### AlN (wurtzite): adjusting share of Al replaced by Sc to reach a wanted longitudinal speed of sound

To see at which share of Al replaced by Sc AlN (wurtzite) attains a longitudinal speed of sound of 8.5 km/s, within 0.1 km/s, we run a sequence of calculations with PET-OMAD-S in UPET 0.3.1. It is worth stating the constraint explicitly: the only settings available for runs are 0, 25, 50 and 75 %.

The first calculation is done at 25 %. It gives 9.2 km/s. The value is above the target. With a single point the direction is not yet known, so a second run follows at 50 %. It gives 8.9 km/s. A linear estimate from the last two runs puts the target at roughly 83 %. The nearest setting is 75 %, which gives 8.6 km/s. The result is close enough to the target of 8.5 km/s, and no further runs are needed.